# Search among crystals that contain cerium for a chosen mean nearest-neighbour distance

Among 8 crystals that contain cerium, one is sought whose mean nearest-neighbour distance lies within 0.020 Å of 3.527 Å. Candidates are calculated one after the other, using PBEsol in the unnamed plane-wave code.

Each candidate is listed below with its mean atomic mass, which is already known.

| candidate | mean atomic mass (u) |
|---|---|
| CeZr3O8 (Pm-3m) | 45.15 |
| La3Ce (Cu3Au type) | 139.21 |
| Rb3CeF6 (Fm-3m) | 51.05 |
| CeNiAs (P6_3/mmc) | 91.25 |
| CeGaNi2As (I4mm) | 80.43 |
| CeRu2Si2 (I4/mmm) | 79.69 |
| LaCeCu2Sn2 (P-6m2) | 107.26 |
| Ce2NbVO8 (I-4) | 46.01 |

For crystals that contain cerium, the mean atomic mass and the mean nearest-neighbour distance mostly rise together. Earlier results show this. The choice of the next candidate follows it. CeGaNi2As is calculated first. It gives 2.498 Å. The result is below the target. The next candidate should have a higher mean atomic mass. La3Ce, at 139.21 u, gives 3.521 Å. The search ends with this crystal, after two runs. Its result is within the tolerance.